This search looks for the strain along [11-20] under uniaxial stress at which the volume per atom of In2S3 (R-3c) hits 22.056 Å³ to within 0.006 Å³, using HSE06 as implemented in VASP 6.6.1. Runs are possible only at -1, -0.5, 0, +0.5 and +1 %.

We start at 0 % and get 22.117 Å³.

The value so far is too high. Since stretching a crystal usually gives it more volume, the next setting to try is −1 %, which gives 22.056 Å³.

This is close enough to the target of 22.056 Å³, and the search stops after two runs.